Finding the pressure that gives ZnS (P6_3mc) a target lattice parameter c

Using VASP with AM05, we search for the pressure at which ZnS (P6_3mc) has a lattice parameter c of 18.326 Å, to within 0.020 Å. Runs can be done at 0, 1.5, 3 and 4.5 GPa, but not at any setting in between or beyond.

The first run, at 0 GPa, gives 18.634 Å.

Physics helps here: pressure usually shortens the lattice parameters. As the current value is too high, we move to 3 GPa. The result is 18.412 Å.

A straight line through the last two runs reaches the target at about 4.2 GPa. The nearest available setting is 4.5 GPa, which gives 18.315 Å.

That is close enough to the target of 18.326 Å, so the search ends after three runs.